HSE06@PBE calculations in GPAW are used to find, among 12 films with (010) faces that contain phosphorus, one with an electron affinity of 3.35 eV. A result within 0.03 eV counts as a match. Candidates are calculated one by one. r2SCAN was used for the preceding structure relaxation. The table lists the band gap of each candidate, taken from earlier calculations.

```
candidate,crystal structure,film,band gap (eV)
AlGa2As2P(010),Imm2,4.0 Å,2.5
HgP4(010),P2_1/c,7.8 Å,1.0
Al3AsPN(010),Imm2,7.4 Å,1.5
CdP2(010),Pna2_1,11.0 Å,1.5
AlGaInP3(010),Cm,7.9 Å,2.1
Al2GaAs2P(010),Imm2,11.9 Å,1.8
Ga2InAsP2(010),Cm,4.0 Å,2.5
Ga6As5P(010),Cm,11.9 Å,1.6
Ga4InP5(010),Cm,7.8 Å,1.9
Al2Ga2AsP3(010),Cm,5.9 Å,1.2
Ga3Sb2P(010),Imm2,18.7 Å,0.8
Al5SbAs3P(010),Cm,8.1 Å,1.8
```

Earlier data on films with (010) faces that contain phosphorus link the band gap to the electron affinity. A larger band gap there mostly means a smaller electron affinity. This directs the search.

1. Ga4InP5(010) is calculated first. It gives 3.81 eV.
2. Too high. AlGa2As2P(010) is chosen next for its larger band gap of 2.5 eV. The result is 3.35 eV.

The crystal meets the target. No further candidates are needed.